Searching crystals of space group I-4m2 that contain oxygen for the desired transverse speed of sound

The aim here is to find which of 12 crystals of space group I-4m2 that contain oxygen has a transverse speed of sound of 3.1 km/s within 0.1 km/s, calculating the transverse speed of sound with PBE in VASP 6.6.1 for one candidate at a time. Previous calculations supply the volume per atom for all candidates, listed in the table that follows.

| candidate | volume per atom (Å³) |
|---|---|
| LaNbSi2O8 | 12.1 |
| ScNbSi2O8 | 10.6 |
| HfSi2SnO8 | 11.0 |
| HfTiSiGeO8 | 10.9 |
| TiSnO4 | 13.1 |
| ZrGeO4 | 12.8 |
| LaTaGe2O8 | 13.1 |
| ZrHfO4 | 14.4 |
| Zr2TiSiO8 | 11.9 |
| YNbSi2O8 | 11.3 |
| LaScAs2O8 | 13.8 |
| Y2AsPO8 | 12.9 |

For crystals of space group I-4m2 that contain oxygen, previous results indicate that the transverse speed of sound is mostly lower when the volume per atom is larger, and the search made use of this.

1. Starting with Y2AsPO8, the calculation yields 3.5 km/s.
2. Being too high, the result leads to LaScAs2O8, a candidate with a larger volume per atom of 13.8 Å³. Its calculation gives 2.9 km/s.
3. As the result falls short of the target, TiSnO4, with a smaller volume per atom of 13.1 Å³, is calculated next and gives 3.1 km/s.

This is the crystal the search was looking for, so no further candidates were examined.